# Selecting crystals of space group P31m by shear modulus

Calculations with PET-OMat-S in UPET 0.3.1, done one candidate at a time, are used to find which of 12 crystals of space group P31m has a shear modulus of 64.23 GPa within 2.00 GPa.

Earlier calculations give the mean nearest-neighbour distance of each candidate, as listed below.

| candidate | mean nearest-neighbour distance (Å) |
|---|---|
| AlGa2In3Sb6 | 2.7463 |
| Ga6Sb3AsP2 | 2.4870 |
| AlGa2B3N6 | 1.6584 |
| AlGa2In3P6 | 2.4321 |
| Mg6Te5Se | 2.7287 |
| Al6P5N | 2.1871 |
| In5BN6 | 1.9261 |
| AlGa2In3As6 | 2.5377 |
| Ga6As3P2N | 2.2452 |
| HfTa2Si9C12 | 1.9326 |
| Si5Sn | 2.3995 |
| AlIn5N6 | 2.0632 |

Earlier results for crystals of space group P31m show that those with a larger mean nearest-neighbour distance mostly have a lower shear modulus. This guides the choice among the candidates.

1. For Si5Sn, the first candidate, the calculation gives 48.15 GPa.
2. With the result too low, Ga6As3P2N is chosen for its smaller mean nearest-neighbour distance of 2.2452 Å. It returns 45.70 GPa.
3. Contrary to the rule of thumb, Ga6As3P2N lands further from the target. Other factors besides mean nearest-neighbour distance play a part. Since the result falls short of the target, AlIn5N6 follows, its mean nearest-neighbour distance being smaller at 2.0632 Å. The result is 63.11 GPa.

The search ends here, since this crystal meets the target of 64.23 GPa.